We look for the pressure that gives Ti4CN3 (Pm-3m) a density of 5.49 g/cm³, to within 0.01 g/cm³, using PBEsol in the unnamed code. The setup allows runs at 0, 2.5, 5, 7.5 and 10 GPa and at no other settings.

The run at 0 GPa gives 5.41 g/cm³. The value so far is too low. Since pressure raises the density, the next run moves to 5 GPa, which gives 5.50 g/cm³. The value is close enough to 5.49 g/cm³, so the search closes after two runs.